Screening crystals of space group Amm2 for a given Young's modulus

Using UPET 0.3.1 with PET-OMAD-S, we calculate the Young's modulus of 12 crystals of space group Amm2 one by one until one comes to 223 GPa, within 20 GPa. Earlier calculations give the mean nearest-neighbour distance of each candidate:

```
candidate,mean nearest-neighbour distance (Å)
Al4P3N,2.1433
Ta3WMo2,2.7149
Ca2CdSb,3.0878
TiNbAl4,2.7183
Ti3WSi8,2.4773
WGeO5,1.8620
V6BC3,2.0183
Ca2AgSn,3.0611
TiVB2,2.0311
Sr2Mg5Pt5,2.7205
CdCu2SnTeSe3,2.4707
Nb3CN2,2.0936
```

For crystals of space group Amm2, earlier results link a larger mean nearest-neighbour distance to a lower Young's modulus in most cases. Candidates are picked with this in mind.

1. The first candidate is Al4P3N, and its Young's modulus comes out as 124 GPa.
2. Too low. The next choice is WGeO5, whose mean nearest-neighbour distance of 1.8620 Å is smaller, and its result is 219 GPa.

This crystal falls within the tolerance and is therefore the match. The search took two runs.